## Finding the pressure that gives Cu2O (Pn-3m) a chosen band gap

Task: find the pressure that brings the band gap of Cu2O (Pn-3m) to 0.540 eV. The result may deviate by 0.006 eV. We compute with PBE in GPAW 26.7.0. We can run the calculation at 0, 2.5, 5 and 7.5 GPa, and at no other setting.

The search begins at 0 GPa. This gives 0.452 eV.

An extreme setting was tried first. The value there is too low. Only one direction is left open. Setting 2.5 GPa is run next. It yields 0.496 eV.

Draw a straight line through the last two points. It meets the target near 5.0 GPa. At 5 GPa, the closest setting, we get 0.539 eV.

This is within the tolerance. The search ends.

The table lists every run described above, in the order in which it was made.

| pressure (GPa) | band gap (eV) |
|---|---|
| 0 | 0.452 |
| 2.5 | 0.496 |
| 5 | 0.539 |